A minimum direct gap of 0.6 eV, within 0.1 eV, is the target. The 12 candidates are crystals that contain gallium, and each is calculated individually with r2SCAN+D3(BJ)-ATM in the unnamed plane-wave code. The formation energy of each candidate is known from earlier calculations. The following table lists these values.

```
candidate    structure  formation energy (eV/atom)
GaBPN             P3m1                     -0.5273
GaInSe2          P-6m2                     -0.6543
Ga3InTe2Se2       P3m1                     -0.4943
Ga2InAs3          Imm2                     -0.4108
YGa6InN8          C2/m                     -0.3180
Ga2SiGeO7           Cm                     -2.2398
AlGaInP3          P3m1                     -0.5076
GaAgSe2          I-42d                     -0.5280
Ga3InTeSe3        P3m1                     -0.5821
GaInS2             R3m                     -0.7571
GaInAg2O4         C2/m                     -1.3195
AlGa2InP4         Amm2                     -0.5079
```

Among crystals that contain gallium, a higher formation energy mostly goes with a smaller minimum direct gap, as earlier results show. The search uses this to choose the next candidate. The search starts with GaBPN, which gives 0.8 eV. Since the result is too high, Ga2InAs3 is chosen next for its higher formation energy of -0.4108 eV/atom. It yields 0.6 eV. The target was 0.6 eV, and this result lies within the tolerance. This crystal is therefore the one that was sought.